Here it is shown how the strain along [0001] under uniaxial stress can be found at which the density of WN2 (P6_3/mmc) equals 12.221 g/cm³ to within 0.020 g/cm³. Each run is a calculation with PET-OMat-S in UPET. Calculations can be run only at the following settings: -2.4, -1.2, 0, +1.2 and +2.4 %.

To begin with, a calculation is made at +1.2 %. It gives 11.992 g/cm³. A value that is too low has been obtained. As stretching a crystal usually lowers its density, the next run is made at 0 %. This run yields 12.066 g/cm³.

A straight line through the last two runs reaches the target at about -2.5 %. The nearest setting available is -2.4 %, where 12.232 g/cm³ is obtained. The difference from the target, 12.221 g/cm³, is now within the tolerance, so the search can be ended.